Using PBEsol in GPAW, I looked for the thickness of a film with (010) faces at which the minimum direct gap of ZnCd3Se2S2 (Cm) equals 2.37 eV to within 0.04 eV. The settings available to me were limited to 4.1, 6.2, 8.3 and 10.3 Å.

My first run, at 8.3 Å, gives 1.81 eV. The value is below the target. With only one point I cannot yet tell the direction, so my second run is at 4.1 Å, giving 2.37 eV. That result lies within the tolerance, so two runs were all it took.